I looked for a crystal among 9 crystals of space group Pmmm that contain silicon whose maximum zone-centre phonon frequency without LO shift is 380.2 cm⁻¹ to within 2.0 cm⁻¹, computing one at a time with PET-OMat-S in UPET 0.3.1. The mean nearest-neighbour distance of every candidate is already known from previous calculations:

| candidate | mean nearest-neighbour distance (Å) |
|---|---|
| TiTaSi2 | 2.600 |
| TiPdSi2 | 2.670 |
| HfNbSiGe | 2.657 |
| Ti2V2PdSi3 | 2.579 |
| Ti3VSi4 | 2.577 |
| TiVSi2 | 2.552 |
| TiNbSi2 | 2.602 |
| Ti3TaSi4 | 2.598 |
| Ta4Si3Ge | 2.603 |

The choice uses a trend from earlier results for crystals of space group Pmmm that contain silicon: where the mean nearest-neighbour distance is larger, the maximum zone-centre phonon frequency without LO shift is mostly lower.

HfNbSiGe goes first and gives a maximum zone-centre phonon frequency without LO shift of 332.7 cm⁻¹. Fell short. Next, Ti3TaSi4, whose mean nearest-neighbour distance is smaller at 2.598 Å, gives 381.4 cm⁻¹. So this one matches 380.2 cm⁻¹, and the search ends here.